Target: a volume per atom of 12.78 Å³ ± 0.01 Å³ for Zn2GeSnN4 (Pc). The setting varied is strain along [001] under uniaxial stress, and each run is a PBE calculation in VASP 6.6.1. The available settings are limited to -0.75, 0, +0.75 and +1.5 %.

At 0 %, the starting point, the result is 12.83 Å³.

It is known that stretching a crystal usually gives it more volume. As the value at this point was too high, -0.75 % was chosen next and returned 12.78 Å³.

The result at -0.75 %, 12.78 Å³, is within tolerance. In total, two runs were needed.